Calculations with r2SCAN in GPAW are used to answer one question: at which pressure does LaAgO3 (cubic perovskite) reach a mean nearest-neighbour distance of 2.2015 Å, within 0.0030 Å? Not every setting can be computed. The runs are limited to 0, 5, 10 and 15 GPa.

The search begins at 15 GPa, and this run gives 2.1443 Å. Here the result is too low. Since pressure usually brings the atoms closer together, we can tell where to look rather than guess. The next run uses 10 GPa, and it yields 2.1608 Å.

Drawing a straight line through the last two results, we expect the target near -2.3 GPa. We run at 0 GPa, the closest setting available, and obtain 2.2003 Å. That value is near enough to the target, so we stop after three runs.